# Which of the crystals of space group Fm-3m has the formation energy I am after

Using r2SCAN+D3(BJ) in the unnamed code, I compute the formation energy of one candidate after another among 13 crystals of space group Fm-3m until one is at −2.91 eV/atom to within 0.07 eV/atom.

From earlier calculations I already have the mean nearest-neighbour distance of each candidate:

```
candidate,mean nearest-neighbour distance (Å)
Na6CdCl8,2.713
TiCd2SiO6,1.950
Ba2ZrPdO6,2.190
Ba2TiSiO6,2.048
Sr2SiGeO6,1.984
Na6CdI8,3.110
Na6CdBr8,2.872
SrMgTi2O6,2.083
KLiTa2O6,2.140
K2MgZnF6,2.150
Ba2YSbO6,2.207
Ba2LaSbO6,2.235
Sc6In2O,2.416
```

Earlier results for crystals of space group Fm-3m show that those with a larger mean nearest-neighbour distance mostly have a higher formation energy. I use this to choose the next candidate. The first candidate is Ba2ZrPdO6, and its formation energy comes out as −2.68 eV/atom. The result is above the target, so I picked SrMgTi2O6, with a smaller mean nearest-neighbour distance of 2.083 Å. Result: −3.14 eV/atom. A straight line through the last two results puts the target at a mean nearest-neighbour distance of about 2.136 Å. Among those left, KLiTa2O6 comes nearest (2.140 Å), and it gives −2.87 eV/atom. That matches −2.91 eV/atom within tolerance, so I have my crystal.